The task is to find the biaxial strain in the (010) plane at which the density of Ce3ZrO8 (C2/c) reaches 6.87 g/cm³, within 0.02 g/cm³. Each run is a PBEsol calculation in the unnamed plane-wave code. Runs are available only at the following settings: 0, +1.2, +2.4 and +3.6 %.

A first calculation at 0 % gives 6.99 g/cm³. The current value is too high. Since stretching a crystal usually lowers its density, the next run uses +2.4 %, which gives 6.74 g/cm³. From the last two runs, a linear estimate places the target at about +1.2 %. At +1.2 %, the nearest setting available, the result is 6.86 g/cm³. This value is close enough to the target, and the search stops here.